# Protocol: finding a chosen elastic constant C44 within a set of crystals of space group P3m1 that contain sulfur

Which of 15 crystals of space group P3m1 that contain sulfur has an elastic constant C44 of 18.3 GPa, within 0.7 GPa? The elastic constant C44 is calculated for one candidate at a time with SevenNet-0 in SevenNet. For each candidate, the table lists the mean nearest-neighbour distance obtained in earlier calculations.

| candidate | mean nearest-neighbour distance (Å) |
|---|---|
| Zn3BeS4 | 2.268 |
| MgHg5Se3S3 | 2.608 |
| Ca4As2S | 2.782 |
| MgCd5Se3S3 | 2.586 |
| Mg7HgTe2S6 | 2.513 |
| Mg3Se2S | 2.530 |
| Zn7HgTe2S6 | 2.410 |
| Hg6SeS5 | 2.609 |
| MgMn5Se3S3 | 2.483 |
| GaCuS2 | 2.265 |
| MgZn2Cd3Se2S4 | 2.475 |
| ScAgS2 | 2.533 |
| MgZnSeS | 2.424 |
| Cd2SeS | 2.604 |
| Be3HgS4 | 2.139 |

Among crystals of space group P3m1 that contain sulfur, a larger mean nearest-neighbour distance has mostly gone together with a lower elastic constant C44 in earlier results. The search uses this as a guide.

The first candidate is Mg3Se2S, with an elastic constant C44 of 14.2 GPa.

The result lies below the target, which points to a smaller mean nearest-neighbour distance. The next candidate is MgZnSeS, with 2.424 Å, and it gives 18.7 GPa.

The deviation is within the tolerance. The crystal sought has therefore been found after two runs.